### Finding the pressure that gives Zr2Ti4NbN7 (R-3m) a target lattice parameter a

The task is to find the pressure at which Zr2Ti4NbN7 (R-3m) has a lattice parameter a of 3.0099 Å, to within 0.0020 Å. The calculations use LDA in SIESTA 5.4.2. Keep in mind that runs are possible only at 0, 3, 6 and 12 GPa.

We begin with 0 GPa, which gives 3.0483 Å.

So far the result is too high. We know that pressure usually shortens the lattice parameters, and this tells us which side to move to. The next setting is 6 GPa, and it gives 3.0289 Å.

Fitting a straight line through the last two results gives about 11.9 GPa. The next run is at 12 GPa, as close as we can get, and it gives 3.0112 Å.

This matches the target of 3.0099 Å within the tolerance, so the search stops after three runs.